On the strain along [11-20] under uniaxial stress required for a given phonon-limited electron mobility at 300 K across the stress in GaN (wurtzite)

The aim is to find the strain along [11-20] under uniaxial stress at which GaN (wurtzite) has a phonon-limited electron mobility at 300 K across the stress of 1703.51 cm²/(V s), to within 3.00 cm²/(V s). Calculations were carried out with r2SCAN in VASP. Mobilities combine HSE06 bands (VASP) with GGA electron–phonon couplings (Quantum ESPRESSO). Calculations are available only at -1.2, 0, +1.2 and +2.4 %.

At -1.2 %, the initial calculation yields 1753.49 cm²/(V s). The value from the first run, taken at an end of the range, was too high. Since the search cannot go further in that direction, it proceeds to 0 %, where the value is 1739.08 cm²/(V s). A linear estimate from the last two results places the target near +3.0 %, so the next run is made at +2.4 %, yielding 1694.41 cm²/(V s). The target lies between the results at 0 % and +2.4 %, so the next run is at +1.2 %, which gives 1701.64 cm²/(V s). As this lies within the tolerance around the target value, 1703.51 cm²/(V s), the search stops here after four runs.